**Adjusting biaxial strain in the (110) plane to reach a chosen product of resistivity and mean free path in Li (fcc)**

For Li (fcc), I searched for the biaxial strain in the (110) plane that brings the product of resistivity and mean free path to 9.66 ×10⁻¹⁶ Ω m² ± 0.02 ×10⁻¹⁶ Ω m². All runs used PBEsol in the unnamed code. My runs are restricted to a fixed set of settings, namely 0, +1.2, +2.4 and +3.6 %.

I started at 0 % and obtained 9.42 ×10⁻¹⁶ Ω m².

I started at the end of the available range and got a value that was too low. That leaves only the settings on one side, and I continued with +1.2 %, which gave 9.53 ×10⁻¹⁶ Ω m².

The linear estimate from the two latest runs is +2.6 %. Taking the nearest setting, +2.4 %, I obtained 9.67 ×10⁻¹⁶ Ω m².

The result lies within the tolerance of the target, so no further runs are needed.

I summarize the runs in the table that follows, keeping the order in which they were run.

\begin{tabular}{lr}
\hline
strain (\%) & resistivity × mean free path (×10⁻¹⁶ Ω m²) \\
\hline
0 & 9.42 \\
1.2 & 9.53 \\
2.4 & 9.67 \\
\hline
\end{tabular}